The question was which biaxial strain in the (100) plane gave RuO4 (C2/c) an exciton binding energy of 2.53 eV, within 0.01 eV. It was answered with calculations using G0W0+BSE in VASP. The geometries had been relaxed with a different method, r2SCAN+D3(BJ), prior to these calculations. Calculations could be carried out only at -3, -2, -1 and 0 %.

The first run, at 0 %, gave 2.75 eV. A value that was too high came from the first run, which had used the setting at the end of the range. The search therefore continued with −2 % on the only side left, and this run gave 2.61 eV.

Following a straight line through the last two points, the target was expected at about −3.1 %. The next run, at −3 %, gave 2.54 eV. The tolerance was met at this point, and the search ended.